Objective: identify which of 12 crystals that contain thallium has a maximum zone-centre phonon frequency without LO shift of 244 cm⁻¹, within 20 cm⁻¹. The maximum zone-centre phonon frequency without LO shift is calculated with PET-OMat-S in UPET, one candidate at a time.

Known mean nearest-neighbour distances of the candidates, from earlier calculations, are as follows.

```
candidate	structure	mean nearest-neighbour distance (Å)
MnTlCuN2	P-4m2	2.17
Sr2Tl2PN	Pmmm	2.63
YTlAu2	Heusler	3.08
AlGa2TlP4	Pm	2.41
Hf4Tl3	P6/mmm	2.91
GaTlFe2Co4	R-3m	2.44
Sc2TlBi3	P-6m2	3.06
Y3V3Tl2C2	P-4m2	2.40
La3Sc3Tl2C2	P-4m2	2.60
Tl2Cd2I3Cl3	P-4m2	2.94
Li2MgTl	Heusler	2.92
LuTlTe2	R-3m	3.16
```

For crystals that contain thallium, earlier results show that those with a larger mean nearest-neighbour distance mostly have a lower maximum zone-centre phonon frequency without LO shift. The next candidate is chosen on this basis.

The first candidate is Y3V3Tl2C2, with a maximum zone-centre phonon frequency without LO shift of 609 cm⁻¹. The result is above the target, so the next candidate has a larger mean nearest-neighbour distance: LuTlTe2, at 3.16 Å. It gives 131 cm⁻¹. A straight line through the last two results places the target at a mean nearest-neighbour distance of about 2.98 Å. Of the remaining candidates, Tl2Cd2I3Cl3 is nearest, at 2.94 Å, and gives 253 cm⁻¹. This is the crystal sought, and the search ends.